Which of 11 crystals of space group Amm2 has a density of 8.52 g/cm³, within 0.20 g/cm³? The density is calculated for one candidate at a time with PET-OMat-S in UPET 0.3.1. For all candidates, the mean atomic mass is available in advance, as follows.

```
candidate,mean atomic mass (u)
BaSn2PbO6,67.79
KScZr2O6,36.25
Nb3CN2,53.12
Zr3HfO8,48.35
TiNbAl3IrRu4,81.82
Ca2NbFeO6,32.49
ZrTi7Si8,40.69
Cu5AgSb2,83.64
CsBC7,25.31
In3Cu3Ag4,96.66
Al5CoNiPt2Ru,74.38
```

In earlier results for crystals of space group Amm2, the mean atomic mass and the density mostly rise together, so that a higher mean atomic mass tends to accompany a higher density. This informs the choice of candidate.

1. Calculation begins with In3Cu3Ag4, which gives 8.91 g/cm³.
2. The last value being too high, Cu5AgSb2 follows, with a lower mean atomic mass of 83.64 u. It returns 8.65 g/cm³.

This is the crystal that was sought, and the search ends here.